This search aims to find which of 16 crystals that contain zinc reaches a formation energy of −1.57 eV/atom, to within 0.07 eV/atom. The calculations use r2SCAN in VASP, one crystal after another.

The table below gathers the mean nearest-neighbour distance of each candidate, taken from earlier calculations.

```
candidate         structure  mean nearest-neighbour distance (Å)
ZnAg3            Cu3Au type                               2.8587
MgZnCd2Se4               P1                               2.5336
MgZn3W4N8              C2/m                               2.1364
ZnCu2SnSeS3              P1                               2.3353
Mg2ZnCd3Te2Se4           Cm                               2.5903
Zn3P2                 Pn-3m                               2.4452
Zn2CdWO6               Imm2                               1.9384
Mg3ZnO4              P4/mmm                               2.0982
Zn4Se3S                  Cm                               2.3920
LaZn3SiPb          P6_3/mmc                               2.8559
ZnCuS2                P-4m2                               2.2744
ZnS             zinc blende                               2.3335
MgZn4O5               I-4m2                               1.9718
MgZnS2                 R-3m                               2.2377
MgZn2Cd3O6             P31m                               2.0202
La2Zn6Si3Pb           P-6m2                               2.6925
```

For crystals that contain zinc, previous calculations show that those with a larger mean nearest-neighbour distance usually also have a higher formation energy, and the search makes use of this trend. For ZnCuS2, the first crystal tried, the result is −0.58 eV/atom. The value lies above the target. A smaller mean nearest-neighbour distance is needed, and Zn2CdWO6, with 1.9384 Å, gives −1.60 eV/atom. The result sits close enough to the target to settle the matter, and the search ends with this crystal after two runs.